## Selection of a crystal by maximum zone-centre phonon frequency without LO shift from crystals of three elements

The question is which of 12 crystals of three elements has a maximum zone-centre phonon frequency without LO shift of 186 cm⁻¹, within 10 cm⁻¹. The maximum zone-centre phonon frequency without LO shift is calculated with r2SCAN in GPAW, one candidate at a time.

The table below lists the candidates together with their mean nearest-neighbour distance, taken from earlier calculations.

| candidate | mean nearest-neighbour distance (Å) |
|---|---|
| LiAgSe (half-Heusler) | 2.682 |
| CaCd2As2 (P-3m1) | 2.779 |
| Ga2AsP (P-4m2) | 2.403 |
| LiGa2Ir (Heusler) | 2.612 |
| InSnTe2 (P4/mmm) | 3.132 |
| KInSe2 (P-4m2) | 2.752 |
| LiPSe2 (Cm) | 2.355 |
| Al5AsP4 (I-4) | 2.381 |
| Mg3ZnSe4 (Pm-3m) | 2.718 |
| ZnCdTe2 (P3m1) | 2.694 |
| Fe2CoGe (F-43m) | 2.471 |
| ZnCd2Te3 (Imm2) | 2.705 |

The choice was guided by earlier results for crystals of three elements, in which a larger mean nearest-neighbour distance usually accompanied a lower maximum zone-centre phonon frequency without LO shift.

The first candidate is LiAgSe, whose maximum zone-centre phonon frequency without LO shift comes out as 216 cm⁻¹. Since the value exceeds the target, the next candidate is KInSe2, whose mean nearest-neighbour distance is larger at 2.752 Å. Its result is 220 cm⁻¹. The result for KInSe2 moved away from the target, contrary to the rule of thumb, which shows that the mean nearest-neighbour distance is not the only factor. As the value is above the target, CaCd2As2 is chosen next for its larger mean nearest-neighbour distance of 2.779 Å, and it gives 189 cm⁻¹. This crystal is therefore the one that was sought, and the search ended there.